This search concerns ScIn3N4 (P3m1): which biaxial strain in the (0001) plane brings its volume per atom to 15.240 Å³, within 0.020 Å³? Each run is a calculation with PBEsol in GPAW 26.7.0. Runs may be made at -1.6, -0.8, 0, +0.8 and +1.6 %. No other settings are possible.

Starting at -1.6 %, the result is 14.816 Å³. The value obtained is too low. Physically, stretching a crystal usually gives it more volume. The search accordingly proceeds to 0 %, with a result of 15.064 Å³. From a straight line through the last two points, about +1.14 % is expected to meet the target. The nearest setting is +0.8 %, and it gives 15.180 Å³. The last step went the right way but not far enough, so the next run is at +1.6 %. It gives 15.286 Å³. Since +0.8 % and +1.6 % are neighbours among the available settings and bracket the target of 15.240 Å³ without either meeting the tolerance, no suitable setting exists. The better of the pair is +1.6 %, which gives 15.286 Å³. A linear fit between the two results puts the crossing at about +1.25 %.